### Selecting a crystal from chlorine-doped crystals that contain tellurium by its maximum gap near the Fermi level

Using PBE in the unnamed plane-wave code, I calculate the maximum gap near the Fermi level of 8 chlorine-doped crystals that contain tellurium one at a time until one reaches 0.548 eV within 0.040 eV. From earlier calculations I already have the distance to the site's neighbours for every candidate:

\begin{tabular}{lrrr}
\hline
candidate & crystal structure & defect & mean distance to neighbours (Å) \\
\hline
WTeSe & – & Cl-doped, sheet, cell of 36 atoms & 2.486 \\
CdTe & wurtzite & Cl-doped, cell of 36 atoms & 2.910 \\
BiSbTe2Se & P-1 & Cl-doped, cell of 30 atoms & 2.978 \\
Zn2TeSe & P-4m2 & Cl-doped, cell of 32 atoms & 2.691 \\
Zn3CdTe2SeS & Cm & Cl-doped, cell of 32 atoms & 2.888 \\
Mg4Te3S & P3m1 & Cl-doped, cell of 32 atoms & 2.879 \\
MnZn2Te3 & Imm2 & Cl-doped, cell of 36 atoms & 2.879 \\
Ge4Te3S & Cm & Cl-doped, cell of 32 atoms & 2.874 \\
\hline
\end{tabular}

The choice follows what earlier results show for chlorine-doped crystals that contain tellurium, namely that the maximum gap near the Fermi level tends to fall as the distance to the site's neighbours rises.

The search begins with Cl-doped Mg4Te3S. Its maximum gap near the Fermi level is 1.757 eV. That is too high, so I take a crystal with a larger distance to the site's neighbours next: Cl-doped BiSbTe2Se, whose distance to the site's neighbours is 2.978 Å. It gives 0.335 eV. Drawing a straight line through the last two points, I expect the target near a distance to the site's neighbours of 2.963 Å. I take Cl-doped CdTe, at 2.910 Å the nearest one left, and get 0.565 eV. That matches the target of 0.548 eV within the tolerance, and I stop after three runs.